We want the mean nearest-neighbour distance of La2AlRuO6 (P4/mmm) to come to 2.0179 Å, within 0.0020 Å, and ask which pressure achieves this. The answer comes from LDA calculations in Quantum ESPRESSO. Only the settings 0, 4, 8, 12 and 16 GPa are open to calculation, and no values in between can be tried.

The first run, at 0 GPa, gives 2.0301 Å. So far the value is too high. Physics gives a clear hint here: pressure usually brings the atoms closer together. Following that hint, we move to 8 GPa and obtain 2.0074 Å.

The last two points, joined by a straight line, reach the target at about 4.3 GPa. At 4 GPa, the nearest setting, the result is 2.0183 Å. This result lies within the tolerance, which completes the search.